Using PBE in Quantum ESPRESSO 7.5, the surface energy was calculated for one candidate at a time, to find which of 10 films with (10-10) faces reaches 0.861 J/m², within 0.100 J/m². Below, each candidate is listed with its mean nearest-neighbour distance as found in earlier calculations.

```
candidate	crystal structure	film	mean nearest-neighbour distance (Å)
Hf3CN2(10-10)	P-3m1	8.4 Å	2.1423
Sc2GaN3(10-10)	P-3m1	10.9 Å	2.0637
NbMnP2(10-10)	P-3m1	5.7 Å	2.3928
K3I2Br(10-10)	P-3m1	4.3 Å	3.2646
TiFeS2(10-10)	P-3m1	8.7 Å	2.3458
LiAlO2(10-10)	R-3m	8.2 Å	1.8737
ZrTi2N3(10-10)	P-3m1	8.0 Å	2.0329
Al(10-10)	P6_3/mmc	12.4 Å	2.8214
LaI3(10-10)	P6_3/m	7.9 Å	3.2987
RhBi(10-10)	NiAs type	7.2 Å	2.7188
```

The choice is guided by earlier results for films with (10-10) faces. In these, crystals with a larger mean nearest-neighbour distance mostly have a lower surface energy.

First in line is Sc2GaN3(10-10). Its surface energy is 2.560 J/m².

Above the target, so the search turns to a larger mean nearest-neighbour distance. For Al(10-10), with a mean nearest-neighbour distance of 2.8214 Å, the result is 0.842 J/m².

The calculation for Al(10-10) gives 0.842 J/m², which meets the target of 0.861 J/m². In total the search used two runs.